### Biaxial strain in the (001) plane needed for a chosen volume per atom in ZrHfN2 (Pmmn)

Target: a volume per atom of 11.959 Å³ for ZrHfN2 (Pmmn), within 0.030 Å³. Setting: biaxial strain in the (001) plane. Method: r2SCAN in VASP. For this, the options are -2, -1, 0, +1 and +2 %, with nothing outside that list.

We start at +2 %, which gives 12.141 Å³. The value so far is too high. Since stretching a crystal usually gives it more volume, the next run uses 0 %, which gives 11.791 Å³. A straight line through the last two runs reaches the target at about +1.0 %. The nearest available setting is +1 %, which gives 11.966 Å³. This is close enough to 11.959 Å³, and the search ends.